### Workflow record: lattice parameter c of Ge3Te2Se (C2/m) controlled by pressure

Runs with PBEsol in GPAW 26.7.0 were made to find the pressure at which Ge3Te2Se (C2/m) had a lattice parameter c of 6.998 Å, within 0.007 Å. Calculations could be carried out only at 0, 1, 2, 3 and 4 GPa.

A first calculation was made at 0 GPa. The result was 7.075 Å.

The run left the value too high. As pressure usually shortens the lattice parameters, the setting was moved to 1 GPa, and the result was 7.036 Å.

Following a straight line through the last two points, the target was expected at about 2.0 GPa. The next run, at 2 GPa, gave 7.001 Å.

The result lay close enough to the target of 6.998 Å, so the search stopped here.